### Matching a wanted ionisation energy within sheets that contain hafnium

We want a crystal with an ionisation energy of 5.984 eV, give or take 0.040 eV, from a set of 14 sheets that contain hafnium. Each candidate gets its own PBE calculation in GPAW 26.7.0. Here is the band gap of each candidate, from earlier calculations.

```
candidate     band gap (eV)
ZrHf2SeS5               1.0
Hf2TiSe2S4              0.4
HfPtS4                  0.9
ZrHfSeS3                0.9
Zr2Hf2Se5S3             0.7
ZrHfI2N2                0.9
Hf4TeSe4S3              0.1
ZrHf2TeSe3S2            0.2
Hf2TiSeS5               0.4
Hf4TeSe3S4              0.3
HfBrN                   2.1
HfS3                    1.2
ZrHfPt2Se8              0.9
HfSn2S6                 1.0
```

Among sheets that contain hafnium, a larger band gap has mostly gone with a higher ionisation energy in earlier results. That guides the choice here. We start with ZrHfI2N2 and get 5.127 eV. The value falls short, so we pick HfBrN, with a larger band gap of 2.1 eV. Its result is 6.157 eV. That is too high, so next is a crystal with a smaller band gap. This is HfS3, at 1.2 eV, and it gives 5.992 eV. This is the one. No further candidates are needed.